The 13 crystals of three elements considered here are calculated one at a time with HISS in the unnamed plane-wave code, until one gives a minimum direct gap of 2.2 eV within 0.2 eV. The geometries were taken from an earlier relaxation with r2SCAN. For all candidates the mean atomic mass is available in advance:

| candidate | mean atomic mass (u) |
|---|---|
| GaInS3 (P6_3/mmc) | 56.1 |
| Al3InSb4 (Amm2) | 85.4 |
| Al3InP4 (Amm2) | 40.0 |
| Hf2CN4 (P-3m1) | 60.7 |
| CuAsS2 (Pnma) | 50.6 |
| Al3InN4 (Amm2) | 31.5 |
| LiTaO3 (R3c) | 47.2 |
| GaCuO2 (R-3m) | 41.3 |
| GaAgSe2 (I-42d) | 83.9 |
| GaInO3 (R32) | 46.5 |
| GaInF6 (R-3) | 37.3 |
| Al3InAs4 (Amm2) | 61.9 |
| Al7As6P (R3m) | 47.8 |

Among crystals of three elements, a higher mean atomic mass has mostly gone with a smaller minimum direct gap in earlier results, and the choice is guided by this.

Starting with Al3InP4, one obtains 2.5 eV. With the result above the target, GaCuO2 follows, having a mean atomic mass of 41.3 u, which is higher. Its result is 4.6 eV. With GaCuO2, the search moves away from the target despite the rule of thumb, indicating that more than the mean atomic mass matters. With the result above the target, Hf2CN4 follows, having a mean atomic mass of 60.7 u, which is higher. Its result is 4.4 eV. The result exceeds the target. The next candidate is therefore Al3InSb4, whose mean atomic mass is higher at 85.4 u, and it yields 1.7 eV. A straight line through the last two results puts the target at a mean atomic mass of about 80.8 u. Of the candidates left, GaAgSe2 comes nearest (83.9 u), and it gives 1.8 eV. The result falls short of the target. The next candidate is therefore Al3InAs4, whose mean atomic mass is lower at 61.9 u, and it yields 2.2 eV. This crystal meets the target within the tolerance and is the one sought, found after six runs.